The goal is a surface energy of 1.564 J/m² for GeO2 (P3_121), within 0.020 J/m². We vary the thickness of a film with (10-11) faces and calculate each setting with r2SCAN+D3(BJ) in the unnamed plane-wave code. The workflow accepts only 3.4, 6.9, 10.3 and 13.8 Å as settings, so the answer has to come from this list.

The first run, at 6.9 Å, gives 1.483 J/m². This is too low, and one run does not show which way to go, so we try 13.8 Å next. It gives 1.639 J/m². The target lies between the results at 6.9 Å and 13.8 Å, so we try 10.3 Å, which lies between them. It gives 1.568 J/m². That is within the tolerance, so no further runs are needed.